Among 15 crystals that contain tantalum, we look for a bulk modulus of 276.1 GPa within 6.0 GPa, computing each candidate with PET-OMat-S in UPET 0.3.1.

We take the mean nearest-neighbour distance of each candidate from earlier calculations and collect it in the table below.

```
candidate            mean nearest-neighbour distance (Å)
TaVTe5Se3 (P1)                                    2.7265
Ti3TaSi6Ge2 (C2)                                  2.5675
Ti2TaNbAl12 (Pmmm)                                2.7194
Ta4As3P (C2)                                      2.5832
Ta6ZnNi (Pm-3)                                    2.6260
Ta4Co2WMo (P4/nmm)                                2.7343
MgTaPt2 (P4/mmm)                                  2.8075
Ta2NbMoC3 (Pm)                                    2.1722
Ta3Nb3Sb2 (R-3)                                   2.7351
Ta6CN2 (P-31m)                                    2.1686
ZrTa2N3 (P-6m2)                                   2.2508
TaNb2AsP2 (Cm)                                    2.5578
TaNi6Si3Ge3 (P-6m2)                               2.4324
TaNbO4 (I4_1md)                                   2.0240
Ta4NiPt (I422)                                    2.6335
```

Among crystals that contain tantalum, a larger mean nearest-neighbour distance has mostly gone together with a lower bulk modulus in earlier results, and the search makes use of this.

We start with Ta4Co2WMo. The calculation gives 203.0 GPa. This is too low, so we take a crystal with a smaller mean nearest-neighbour distance next: TaNb2AsP2, whose mean nearest-neighbour distance is 2.5578 Å. It gives 183.2 GPa. The result for TaNb2AsP2 moves away from the target, against the rule of thumb. The mean nearest-neighbour distance is not all that counts. We continue the search. To raise the result, we pick Ta2NbMoC3, whose mean nearest-neighbour distance is smaller at 2.1722 Å. The calculation gives 264.9 GPa. Drawing a straight line through the last two results, we expect the target at a mean nearest-neighbour distance of about 2.1193 Å. The nearest candidate left is Ta6CN2 (2.1686 Å), which yields 279.3 GPa. The value meets the target of 276.1 GPa within the tolerance, so this crystal is the one we want.